The aim here is to find the pressure at which the volume per atom of HfSi3Ge2C2 (P3m1) comes to 14.6 Å³, within 0.1 Å³. Each step is a PBE calculation run in GPAW 26.7.0. Calculations are available only at 0, 3, 6 and 12 GPa, so the answer has to be one of these settings.

The search opens with a run at 3 GPa, which gives 15.0 Å³. 12 GPa is the next choice: the value is too high, and pressure lowers the volume per atom. It yields 14.0 Å³.

From a straight line through the two latest points, the target should lie at roughly 6.6 GPa. A run at 6 GPa, the nearest setting to this, yields 14.6 Å³. This is within the tolerance, so the search ends here.

The runs described above are listed below in the order in which they were carried out.

| pressure (GPa) | volume per atom (Å³) |
|---|---|
| 3 | 15.0 |
| 12 | 14.0 |
| 6 | 14.6 |